## Finding the thickness of a film with (100) faces that gives MgSiN2 (Pna2_1) a target surface energy

Calculations with PBE in VASP are used to find out at which thickness of a film with (100) faces the surface energy of MgSiN2 (Pna2_1) equals 1.852 J/m², to within 0.002 J/m². The set of settings for which runs can be carried out is fixed to 5.3, 8, 10.6 and 13.3 Å.

A first run is made at 13.3 Å. It gives 1.858 J/m².
With the first run at the edge of the available settings already too high, the search can only continue in one direction. It proceeds to 8 Å, where the result is 1.826 J/m².
With the target between the values found at 8 Å and 13.3 Å, the search continues at 10.6 Å, in between. The result is 1.853 J/m².
This value matches 1.852 J/m² within the tolerance, which ends the search.